A search of crystals of space group Imm2 for a specified Debye temperature

From 8 crystals of space group Imm2, a crystal is to be identified whose Debye temperature is 379 K, within 10 K. The Debye temperature is obtained one candidate at a time from PBEsol calculations in the unnamed code.

Earlier calculations give the following values of mean nearest-neighbour distance for the candidates.

| candidate | mean nearest-neighbour distance (Å) |
|---|---|
| BaSrCa2Sb2O | 2.77 |
| MgZn4S3O2 | 2.08 |
| CsRb5O6 | 2.14 |
| In5AsP4 | 2.55 |
| Ga5As4P | 2.41 |
| Al5AsP4 | 2.38 |
| Ga5AsP4 | 2.36 |
| Ga2InN3 | 1.98 |

The choice is guided by earlier results for crystals of space group Imm2: where the mean nearest-neighbour distance is larger, the Debye temperature mostly takes a smaller value.

1. The first crystal calculated is CsRb5O6, with a result of 184 K.
2. The value is too low. Taking Ga2InN3 next, whose mean nearest-neighbour distance is 1.98 Å and thus smaller, gives 512 K.
3. The last two results, joined by a straight line, point to a mean nearest-neighbour distance of about 2.04 Å. The nearest candidate left is MgZn4S3O2 (2.08 Å), which gives 373 K.

This lies within the tolerance, and the crystal is accordingly the one sought.